The question is at which biaxial strain in the (0001) plane the in-plane stress of MoN (P6_3/mmc) reaches 18.05 GPa, within 2.00 GPa. I approached it with PBE calculations in VASP. The available settings are limited to -3, -1.5, +1.5 and +3 %, so the answer has to be taken from among these.

At +1.5 %, the calculation gives 9.59 GPa. Because more stretching needs more tensile stress, and the current value is too low, the appropriate next step is +3 %. The run there gives 17.85 GPa. This lies within the tolerance, so the search ends here.